For SiO2 (Ima2), we search for the pressure that yields a density of 2.0 g/cm³ within 0.1 g/cm³, running PBEsol calculations in VASP 6.6.1. We restrict the runs to 0, 4, 8 and 16 GPa, and no intermediate settings are computed.

A first run at 0 GPa returns 1.8 g/cm³.
The current result is too low, and pressure raises the density. The next run therefore uses 8 GPa and yields 2.7 g/cm³.
The results at 0 GPa and 8 GPa fall on either side of the target. A run at 4 GPa, in between, gives 2.1 g/cm³.
This meets the target of 2.0 g/cm³ within the tolerance, so no further runs are needed.
From an interpolation between the runs, exactly 2.0 g/cm³ falls at about 2.67 GPa.